**The strain along [001] under uniaxial stress required for a target Fermi velocity of Hf2Cu (I4/mmm)**

Calculations with RPBE in Elk 10.4.9 are used to find the strain along [001] under uniaxial stress that brings the Fermi velocity of Hf2Cu (I4/mmm) to 4.12 ×10⁵ m/s, within 0.01 ×10⁵ m/s. Structural relaxation preceded these calculations and used PBEsol. Calculations are available only at the following settings: -1.2, 0, +1.2 and +2.4 %.

The search begins at 0 %, with a result of 4.03 ×10⁵ m/s. The value is too low. With only one run the direction is unknown, so a second run follows at +1.2 %, giving 4.07 ×10⁵ m/s. A straight line through the two latest runs gives about +2.7 %. Rounded to the nearest setting, +2.4 %, the run yields 4.12 ×10⁵ m/s. With this value inside the tolerance, the search is complete after three runs.